**Finding the biaxial strain in the (001) plane that gives ZnPbO2 (P4/nmm) a wanted minimum direct gap**

Question: what biaxial strain in the (001) plane gives ZnPbO2 (P4/nmm) a minimum direct gap of 0.962 eV, within 0.020 eV? Runs at several settings with PBEsol in VASP answer it. The available settings are 0, +1, +2 and +3 %. Runs at other values are not possible.

Run 1 is at 0 %. It gives 1.099 eV.
Next run: +1 %, which gives 0.959 eV. It was chosen because the first run used a setting at one end of the range and gave too high a value, so all remaining candidates lie on one side.
Since this lies within the tolerance, the setting is accepted and the search ends.
For exactly 0.962 eV, interpolation between the runs suggests a setting of about +0.98 %.